Target: a refractive index of 2.966, with a tolerance of 0.040. Candidates: 12 crystals of three elements. Each is calculated in turn with PBE in VASP 6.6.1. From earlier calculations, the band gap of each candidate is already known:

| candidate | structure | band gap (eV) |
|---|---|---|
| NaTlI2 | P4/mmm | 2.19 |
| MgHfO3 | Cmcm | 3.04 |
| TiGeO3 | P4mm | 1.73 |
| TaCu3Te4 | P-43m | 1.15 |
| Rb2SnBr6 | Fm-3m | 1.31 |
| CsCu3O2 | P-3m1 | 1.41 |
| SrClF | P4/nmm | 5.94 |
| Si2As2O | Cmc2_1 | 1.23 |
| KAu3O2 | P-3m1 | 1.74 |
| Na3PS4 | P-42_1c | 2.28 |
| Si3SnO8 | C2/m | 3.05 |
| Zr3Si3N8 | R3 | 2.44 |

Among crystals of three elements, a larger band gap has mostly gone with a lower refractive index in earlier results, and this guides which candidate we try.

1. First up is Si3SnO8, which gives 1.943.
2. The result is below the target, which points to a crystal with a smaller band gap. For TaCu3Te4, with a band gap of 1.15 eV, the value obtained is 2.988.

This is the crystal we were looking for, so the search ends here.